# Screening crystals that contain molybdenum for a wanted Debye temperature

We want to find, among 12 crystals that contain molybdenum, one with a Debye temperature of 918 K (within 10 K). Each candidate is calculated in turn using PBEsol in GPAW.

The table below lists the mean nearest-neighbour distance of each candidate, as known from earlier calculations.

```
candidate   structure  mean nearest-neighbour distance (Å)
MoSiC2         P6_3mc                                 1.93
TiMo2          I4/mmm                                 2.68
MoSiGe           I4mm                                 2.62
Ti3MoC4        I4/mmm                                 2.14
Ba2CaMoO6       Fm-3m                                 2.16
WMoSi2Ge2        Cmmm                                 2.63
NbMo3           Fm-3m                                 2.74
MoSiGe           C2/m                                 2.60
AlOs2Mo       Heusler                                 2.64
MoN           WC type                                 2.17
NiMo3      Cu3Au type                                 2.71
NbMo        CsCl type                                 2.76
```

In crystals that contain molybdenum, the mean nearest-neighbour distance and Debye temperature have tended to move in opposite directions in earlier results: a larger mean nearest-neighbour distance mostly means a lower Debye temperature. That guides the search.

The first candidate is MoSiGe (I4mm), with a Debye temperature of 632 K. Since the result is too low, I moved to a crystal with a smaller mean nearest-neighbour distance, namely Ti3MoC4 (2.14 Å), which gives 918 K. With this result the crystal counts as a match for 918 K, and no further candidates need to be checked.